# Strain along [110] under uniaxial stress as a control on the uniaxial stress of Si (diamond)

We ask at which strain along [110] under uniaxial stress the uniaxial stress of Si (diamond) reaches 1.73 GPa, within 0.40 GPa, and answer this with modified Tersoff calculations in LAMMPS. No settings other than -2.4, -1.2, +1.2 and +2.4 % were considered in the runs.

A first calculation at −2.4 % gives a value of −3.74 GPa. The current value is too low, and the physics offers a clear guide here: more stretching needs more tensile stress. Following this, the search turns to +1.2 %, where the value is 2.00 GPa.

With the result now inside the tolerance, the search ends. It required two runs in all. Interpolated between the runs, the setting for exactly 1.73 GPa is about +1.03 %.